The question addressed here is at which biaxial strain in the (0001) plane the mean nearest-neighbour distance of TaNb2C3 (P-6m2) reaches 2.1807 Å, within 0.0040 Å. It is answered by PET-MAD-S 1.6 calculations in UPET. Within the present scheme, calculations are possible exclusively at -1.2, 0, +1.2 and +2.4 %.

A first calculation at 0 % gives 2.1278 Å.
The current value is too low. It is known that stretching a crystal usually moves its atoms apart. The search therefore moves to +2.4 %, which yields 2.1790 Å.
The target, 2.1807 Å, is thus reached within the tolerance after two runs.